Among 13 films that contain zinc, the aim is an ionisation energy of 5.81 eV (tolerance 0.08 eV). Candidates are calculated one by one using PBEsol in Quantum ESPRESSO 7.5. The candidates and their mean nearest-neighbour distance, as obtained in earlier calculations, are:

\begin{tabular}{lrrr}
\hline
candidate & crystal structure & film & mean nearest-neighbour distance (Å) \\
\hline
MgZn2Cd2Te5(010) & Imm2 & 6.7 Å & 2.677 \\
CaZnF4(010) & Cmmm & 7.1 Å & 2.055 \\
ZnGaTlO4(11-20) & R3m & 8.5 Å & 1.961 \\
Zn4HgS5(11-20) & R3m & 5.8 Å & 2.289 \\
Zn2TeSe(11-20) & P3m1 & 4.1 Å & 2.418 \\
Ta2ZnO6(001) & P4\_2/mnm & 18.3 Å & 1.929 \\
Mg2ZnCdO4(110) & P4mm & 8.8 Å & 2.097 \\
ZnCdHgTe3(100) & Imm2 & 4.5 Å & 2.665 \\
Zn2NCl(010) & Pna2\_1 & 7.3 Å & 1.954 \\
ZnSnO3(0001) & R-3 & 14.0 Å & 1.993 \\
MgZn3HgS5(11-20) & R3m & 5.8 Å & 2.302 \\
Zn4CdSe5(100) & I-4m2 & 4.0 Å & 2.386 \\
Zn3Cd2SeS4(11-20) & R3m & 7.9 Å & 2.347 \\
\hline
\end{tabular}

Guided by earlier results for films that contain zinc, in which the ionisation energy is mostly lower where the mean nearest-neighbour distance is larger, the search proceeds accordingly. We start with Zn4CdSe5(100), which gives 5.64 eV. This is too low, so a crystal with a smaller mean nearest-neighbour distance follows: MgZn3HgS5(11-20), with 2.302 Å. It gives 5.88 eV. With the target of 5.81 eV met, this crystal is the one sought, found after two runs.